Goal: find the biaxial strain in the (001) plane that brings the in-plane stress of TiVCo2Si2 (Pmn2_1) to 4.2 GPa, give or take 0.5 GPa. Method: r2SCAN, code: the unnamed code. Calculations can be done at -1.5, -0.75, +0.75 and +1.5 %, and at no other setting.

A first calculation at -0.75 % yields -2.8 GPa. The value so far is too low. Since more stretching needs more tensile stress, the next setting to try is +1.5 %, which gives 5.3 GPa. With the target bracketed by the runs at -0.75 % and +1.5 %, +0.75 % is the natural next choice. It gives 2.7 GPa. Between the neighbouring settings +0.75 % and +1.5 % the result passes through 4.2 GPa, but neither run lands within the tolerance. The nearest is +1.5 % with 5.3 GPa. A straight line between the two results puts the crossing at about +1.18 %. No setting is found.